Screening tin-doped crystals by substitution energy

Among 12 tin-doped crystals, one with a substitution energy of 0.705 eV (tolerance 0.060 eV) is sought. Each candidate is calculated separately, PET-OMAD-S in UPET. From earlier calculations, the change in volume per atom of each candidate is known:

| candidate | crystal structure | defect | change in volume (%) |
|---|---|---|---|
| ZrAs | P6_3/mmc | Sn-doped, cell of 32 atoms | 1.2 |
| BP | Imm2 | Sn-doped, −1.2% biaxial strain in the (110) plane, cell of 32 atoms | 1.3 |
| Sc3InN4 | C2/m | Sn-doped, cell of 48 atoms | −0.2 |
| Ga3AlAs4 | P-43m | Sn-doped, cell of 32 atoms | 1.4 |
| Al3In4Sb7 | Cm | Sn-doped, cell of 42 atoms | 0.1 |
| BiSb3 | R3m | Sn-doped, cell of 28 atoms | −0.2 |
| Ti2InN | P6_3/mmc | Sn-doped, cell of 32 atoms | 0.0 |
| In3Sb2P | P3m1 | Sn-doped, cell of 24 atoms | 0.3 |
| Sc9Al3O2 | P-3m1 | Sn-doped, cell of 28 atoms | 0.5 |
| Al4CuRu | R-3m | Sn-doped, cell of 24 atoms | 1.2 |
| TiAl6Mo | C2/m | Sn-doped, cell of 24 atoms | 1.8 |
| Pd4Si3Ge | R3 | Sn-doped, cell of 32 atoms | 1.4 |

Among tin-doped crystals, a larger change in volume per atom has mostly gone with a higher substitution energy in earlier results. The search uses this to pick candidates.

1. The search starts at Sn-doped BiSb3, which gives a substitution energy of −0.076 eV.
2. The result is too low. Moving to a larger change in volume per atom, Sn-doped In3Sb2P at 0.3 % gives 0.225 eV.
3. Too low. Sn-doped Sc9Al3O2, whose change in volume per atom is 0.5 %, is larger in change in volume per atom and gives −0.676 eV.
4. The rule of thumb fails for Sn-doped Sc9Al3O2: its result moved away from the target. So change in volume per atom is not the only factor. The search goes on. To bring the value up, Sn-doped Ga3AlAs4 is chosen for its larger change in volume per atom (1.4 %). Result: 0.683 eV.

This crystal matches the target within the tolerance, which ends the search after four runs.